This section finds the biaxial strain in the (0001) plane at which the in-plane stress of GaInSb2 (R3m) comes to 1.81 GPa, within 0.20 GPa, using calculations with PBE in VASP. Calculations are available only at -2.4, -1.2, +1.2 and +2.4 %.

At -1.2 %, the first calculation gives -1.09 GPa.

So far the value is too low. It is known that more stretching needs more tensile stress, and this points to +2.4 % as the next setting. The calculation there gives 1.86 GPa.

This meets the target of 1.81 GPa within the tolerance, which ends the search.